Calculations with PBE in ABINIT locate the strain along [0001] under uniaxial stress at which the transverse strain of GaAlP2 (P3m1) comes to 0.36 %, accepting a deviation of 0.04 %. We compute this quantity only at -2, -1, +1 and +2 %.

We start at +1 % and obtain -0.17 %. With the current value too low, we turn to -2 %, because a crystal that is stretched in one direction usually shrinks across it. This run yields 0.37 %. With this value inside the tolerance around the target of 0.36 %, the search concludes. An interpolation between the calculated points reaches 0.36 % exactly at about -1.94 %.